Tuning the volume per atom of Si7Ge3Sn4 (R3m) by pressure

This entry determines the pressure at which the volume per atom of Si7Ge3Sn4 (R3m) reaches 23.864 Å³, within 0.070 Å³, using GFN1-xTB calculations in tblite. Runs exist for 0, 1.5, 3 and 4.5 GPa only.

The search begins at 0 GPa, with a result of 25.367 Å³. It is known that pressure lowers the volume per atom. With the current value too high, the next run uses 1.5 GPa and yields 24.803 Å³. The last two runs, joined by a straight line, point to roughly 4.0 GPa. 4.5 GPa is the closest setting available and yields 23.903 Å³. That result meets the target of 23.864 Å³ within the tolerance, so no further runs are needed.